### Finding the pressure at which TaNbN2 (P3m1) reaches a wanted lattice parameter c

At which pressure does the lattice parameter c of TaNbN2 (P3m1) reach 17.957 Å, within 0.005 Å? We answer this with PBEsol calculations in VASP 6.6.1. Runs can be performed at 0, 5, 10 and 20 GPa, but not at any intermediate setting.

The first calculation, at 0 GPa, yields 18.053 Å. Given that pressure usually shortens the lattice parameters, we step from a result that is too high to 10 GPa. There we find 17.998 Å. A straight line through the last two runs reaches the target at about 17.5 GPa. The nearest available setting, 20 GPa, gives 17.959 Å. That result meets the target of 17.957 Å within the tolerance, and we stop after three runs.